Adjusting pressure to reach a target volume per atom in CsCl (rock salt)

This search looks for the pressure that brings the volume per atom of CsCl (rock salt) to 38.0 Å³ within 0.6 Å³. All runs use PBE in SIESTA 5.4.2. At present, the calculations can be carried out at 0, 2, 4 and 6 GPa only.

A first run at 0 GPa comes out at 44.1 Å³. The value so far is too high. Because pressure lowers the volume per atom, the next run uses 2 GPa, which gives 39.4 Å³. The last change moved toward the target without reaching it, and 6 GPa, further on, gives 34.5 Å³. A straight line through the last two runs reaches the target at about 3.1 GPa. The nearest available setting is 4 GPa, which gives 36.5 Å³. Neither 2 GPa nor 4 GPa is close enough, although these neighbouring settings give results on either side of 38.0 Å³. Of the two, 2 GPa is closer, at 39.4 Å³. A linear estimate between them reaches the target at roughly 3.0 GPa.